Screening the change in volume per atom of point defects in crystals that contain selenium

The search covers 12 point defects in crystals that contain selenium, looking for a change in volume per atom of -1.91 % with a tolerance of 0.20 %. Each candidate is calculated separately with SevenNet-0+D3(BJ) in SevenNet.

The table below lists the distance to the site's neighbours of every candidate, taken from earlier calculations.

| candidate | crystal structure | defect | mean distance to neighbours (Å) |
|---|---|---|---|
| Sb4Te3Se3 | P-1 | P-doped, cell of 30 atoms | 2.666 |
| ZnSe2 | Pa-3 | S-doped, cell of 24 atoms | 2.491 |
| Mo4Te3Se2S3 | Cm | 12.5% P | 2.437 |
| ZnGeSeC | I2_12_12_1 | 12.5% Li | 2.138 |
| Se | P3_221 | 3.7% P | 2.323 |
| MnBi2Te2Se2 | Cm | I-doped, cell of 28 atoms | 3.135 |
| Zn2SeS | Pmn2_1 | Br-doped, cell of 32 atoms | 2.602 |
| Cu2ZnSnSe4 | I-4 | 25% Cd | 2.639 |
| ZnCd2Se2S | Cm | 16.7% Cu | 2.399 |
| Hf2SnSe6 | P-3m1 | N-doped, cell of 36 atoms | 2.077 |
| MoTeSe | Pmma | In-doped, cell of 24 atoms | 2.811 |
| ZrHf2Se4S2 | Cm | As-doped, cell of 27 atoms | 2.690 |

The choice is guided by earlier results for point defects in crystals that contain selenium: in these, a larger distance to the site's neighbours mostly comes with a larger change in volume per atom.

1. Cu2ZnSnSe4 with 25% Cd comes first and gives 5.07 %.
2. The value is too high, which points to a smaller distance to the site's neighbours. The next candidate, N-doped Hf2SnSe6 at 2.077 Å, gives -1.73 %.

This crystal is the one sought, which ends the search after two runs.